Target: a minimum direct gap of 2.903 eV for SiGeO4 (P2_1/c), within 0.006 eV. The strain along [001] under uniaxial stress is varied, and each run is calculated with PBE+D3 in CP2K. All structures had been relaxed with r2SCAN before these calculations. Only the settings 0, +0.75, +1.5 and +2.25 % are accessible to the calculations.

Starting at +2.25 %, the result is 2.886 eV. With the value of the first run too low at the extreme setting, the search can proceed in one direction only. It continues with +1.5 %, giving 2.914 eV. No available setting reaches the target of 2.903 eV within tolerance. The results for the neighbouring settings +1.5 % and +2.25 % bracket it, but neither is close enough. The closest is +1.5 %, with 2.914 eV, and a straight line between the two results reaches the target at about +1.79 %.